Target: a formation energy of −2.75 eV/atom, within 0.10 eV/atom, from a pool of 9 crystals of space group I4/mmm. Each run covers one candidate, using MACE-MPA-0 in MACE.

From earlier calculations, the mean nearest-neighbour distance of every candidate is already known:

```
candidate   mean nearest-neighbour distance (Å)
LiAu8                                    2.8703
HfZn3                                    2.7803
NbAl5Ni2                                 2.4939
ZrTiGe                                   2.6664
Al2Ru                                    2.5920
BaSrTaInO6                               2.1873
SrLi2Nb2O7                               2.0649
K2SrTa2O7                                2.1706
Cd4Sb2O                                  2.5145
```

Guiding the search is a trend seen earlier in crystals of space group I4/mmm, whose members with a larger mean nearest-neighbour distance mostly show a higher formation energy.

1. We start with HfZn3, which gives −0.14 eV/atom.
2. Too high. Moving to a smaller mean nearest-neighbour distance, we try K2SrTa2O7 (2.1706 Å) and get −2.90 eV/atom.
3. A linear estimate based on the last two results gives a mean nearest-neighbour distance of about 2.2037 Å. Of the remaining crystals, BaSrTaInO6 is closest at 2.1873 Å, and its result is −2.76 eV/atom.

That matches the target of −2.75 eV/atom, and the search among crystals stops here.